The volume per atom of NbW2CN2 (Amm2) depends on the strain along [100] under uniaxial stress. We seek the setting that gives 10.271 Å³, within 0.008 Å³, using calculations with PBEsol in VASP. Only the settings -3, -2, -1 and 0 % may be used for runs. Intermediate values are not accessible.

We begin at −3 %, which yields 10.159 Å³. We know from physics that stretching a crystal usually gives it more volume. With the present value too low, the appropriate next setting is −2 %, and the calculation there gives 10.210 Å³. Drawing a straight line through the two most recent points, we expect the target at roughly −0.8 %. The closest setting we can use is −1 %. It gives 10.266 Å³. The result therefore meets the target within the tolerance. In total, three runs were needed.

The runs described above are collected in the following table, in the order in which they were carried out.

| strain (%) | volume per atom (Å³) |
|---|---|
| −3 | 10.159 |
| −2 | 10.210 |
| −1 | 10.266 |